The task is to find the pressure at which YPbPI2 (P-6m2) has a band gap of 0.14 eV, within 0.04 eV, using r2SCAN calculations in the unnamed code. Structural relaxation was done beforehand, with PBE+D3(BJ). The calculations can only be run at a fixed set of settings: 0, 2, 4 and 6 GPa.

To begin with, a calculation at 0 GPa yields 0.78 eV.

With the first run at a limit of the range and its value too high, the remaining candidates all lie on one side. Trying 4 GPa next gives 0.16 eV.

That is within the tolerance, so the search ends after two runs.